The task is to find which of 12 crystals that contain sulfur has a minimum direct gap of 4.32 eV, within 0.09 eV. The minimum direct gap is calculated one candidate at a time with PBEsol+D3 in SIESTA. The table below gives the mean atomic mass of each candidate, which was known in advance.

| candidate | mean atomic mass (u) |
|---|---|
| Mg5ZnS6 (Cmmm) | 32 |
| Zn4TeS3 (P3m1) | 61 |
| AlAgS2 (R-3m) | 50 |
| Zn4S3O (Cm) | 47 |
| Zn2SeS (P3m1) | 60 |
| ZnS (wurtzite) | 49 |
| AlAgSeS (I2_12_12_1) | 61 |
| RbHS (P2_1/m) | 40 |
| Zn3Te2S (I-4m2) | 81 |
| Li2S (antifluorite) | 15 |
| ZnS (P6_3mc) | 49 |
| CdZnS2 (R3m) | 60 |

A helpful pattern from earlier work on crystals that contain sulfur is that those with a higher mean atomic mass mostly have a smaller minimum direct gap. We can use that to decide which candidate to try.

The search begins with ZnS (wurtzite). Its minimum direct gap is 2.61 eV. The result is below the target. I therefore moved to a crystal with a lower mean atomic mass, namely Li2S (15 u), which gives 4.35 eV. This is close enough to the target of 4.32 eV, so the search ends here, after two runs.